The question is which of 9 crystals of space group P6_3 that contain oxygen has a maximum zone-centre phonon frequency without LO shift of 1018 cm⁻¹, within 5 cm⁻¹. I calculate the maximum zone-centre phonon frequency without LO shift for one candidate at a time with MACE-MPA-0 in MACE 0.3.16.

The table lists the known mean atomic mass of each candidate.

| candidate | mean atomic mass (u) |
|---|---|
| InIO3 | 58 |
| SiGeO4 | 27 |
| RbGaSiO4 | 35 |
| LiAgSO4 | 30 |
| NaLiSO4 | 18 |
| RbLiSO4 | 27 |
| RbInSiO4 | 42 |
| RbScSiO4 | 32 |
| SnSiO4 | 35 |

Among crystals of space group P6_3 that contain oxygen, a higher mean atomic mass has mostly gone with a lower maximum zone-centre phonon frequency without LO shift in earlier results. I let this guide my choice. Run 1: SnSiO4, with a maximum zone-centre phonon frequency without LO shift of 1062 cm⁻¹. Since the result exceeds the target, I choose RbInSiO4, with a higher mean atomic mass of 42 u. It yields 1016 cm⁻¹. That matches the target of 1018 cm⁻¹ within the tolerance, and I stop after two runs.